At what pressure does BeAl (WC type) reach a lattice parameter a of 2.6197 Å, within 0.0050 Å? I addressed this with a series of LAK calculations in VASP 6.6.1. Calculations can be carried out only at the following settings: 0, 4, 8, 12 and 16 GPa.

My first run used 4 GPa and gave a value of 2.6500 Å. It is known that pressure usually shortens the lattice parameters. As my value so far was too high, I moved to 12 GPa, where the calculation gave 2.5982 Å.

A straight line through the last two runs reaches the target at about 8.7 GPa. The nearest available setting is 8 GPa, which gave 2.6226 Å. The result agrees with the target within the tolerance, and the search was complete after three runs.

Below, each of the runs described above appears in the order in which I performed it.

```
pressure (GPa)   a (Å)
4               2.6500
12              2.5982
8               2.6226
```